Finding a wanted band gap among crystals of three elements

This section looks for a band gap of 9.422 eV among 9 crystals of three elements, with a tolerance of 0.200 eV. Calculations use HSE06 in VASP 6.6.1 and are done one by one. All structures had first been relaxed using PBEsol. For each candidate, the mean atomic mass is known in advance. The values are:

| candidate | structure | mean atomic mass (u) |
|---|---|---|
| ScBiO3 | Cc | 60.4 |
| BaLiP | P-62m | 58.4 |
| HfSnS3 | Pnma | 78.7 |
| KAlF4 | P4/mbm | 23.7 |
| ScAlN2 | Pmmn | 25.0 |
| Y3TaO7 | C222_1 | 50.9 |
| Ta3VO10 | Cm | 53.8 |
| MnZnTe2 | R-3m | 93.9 |
| LuGa5Co | P4/mmm | 83.2 |

Earlier data on crystals of three elements show a trend. A higher mean atomic mass mostly comes with a smaller band gap.

1. The first candidate is Y3TaO7. Its band gap comes out at 5.067 eV.
2. The value is below the target, so we pick a lower mean atomic mass. KAlF4 has 23.7 u and gives 9.466 eV.

This is the crystal sought. The search ends after two runs.